Among crystals of space group Cm that contain sulfur: which crystal has the volume per atom we need

Which of 11 crystals of space group Cm that contain sulfur has a volume per atom of 24.789 Å³, within 0.100 Å³? We calculate the volume per atom with PBE in VASP 6.6.1, one candidate at a time. Each candidate comes with a known mean atomic mass, listed here:

```
candidate      mean atomic mass (u)
La4S5O                        73.19
MnHgS2                        79.91
ZnCdSeS                       72.21
Na2Sb2TeS3                    64.16
Mg3Sn2PbSe3S3                 70.89
MgZn4Cd3Se3S5                 63.77
In2TeS                        97.32
GeSnTeS                       87.75
Zn2Cd3HgS6                    71.75
Mg3Zn3Se5S                    58.00
Cd5HgS6                       79.58
```

Earlier results for crystals of space group Cm that contain sulfur show that those with a higher mean atomic mass mostly have a larger volume per atom. We use this to guide the choice.

We start with MgZn4Cd3Se3S5. The result is 23.935 Å³.

This is too low, so we go to a crystal with a higher mean atomic mass. That is Zn2Cd3HgS6, with 71.75 u. Its result is 24.156 Å³.

A straight line through the last two results puts the target at a mean atomic mass of about 94.61 u. Of the crystals left, In2TeS comes nearest, at 97.32 u. It gives 30.470 Å³.

A linear estimate through the last two points gives a mean atomic mass of about 74.31 u. Among the remaining crystals, La4S5O is nearest (73.19 u). We get 25.757 Å³.

That is too high. So next we pick a crystal with a lower mean atomic mass: ZnCdSeS, at 72.21 u. It gives 24.777 Å³.

That is close enough to 24.789 Å³. This crystal is the one we wanted.